Which of the crystals that contain niobium has the formation energy we want

Which of 10 crystals that contain niobium has a formation energy of −0.98 eV/atom, to within 0.08 eV/atom? To find out, the formation energy is calculated for one candidate at a time with r2SCAN+D3(BJ)-ATM in the unnamed code.

For each candidate, the mean nearest-neighbour distance has already been calculated. Those values are as follows.

| candidate | mean nearest-neighbour distance (Å) |
|---|---|
| Nb2SeS (P-6m2) | 2.5388 |
| NbAlO4 (P-1) | 1.7940 |
| KLiNb2O6 (R3m) | 1.9771 |
| NbSbO4 (P2_1/c) | 1.9163 |
| Y2TaNbO8 (C2) | 1.9547 |
| ZrNb2SnS8 (P3m1) | 2.5201 |
| TaNbO5 (P1) | 1.9218 |
| Nb2Br5Cl3 (Cm) | 2.4826 |
| Ba2NbBiO6 (P4/mmm) | 2.2488 |
| Sr2LaNbO6 (Fm-3m) | 2.2235 |

Previous results for crystals that contain niobium suggest a useful rule: where the mean nearest-neighbour distance is larger, the formation energy is mostly higher too. The search makes use of this.

Beginning with ZrNb2SnS8, we obtain a formation energy of −1.20 eV/atom.

Too low, so we turn to a larger mean nearest-neighbour distance, choosing Nb2SeS (2.5388 Å), which gives −0.93 eV/atom.

This is the crystal being sought, so the search ends here.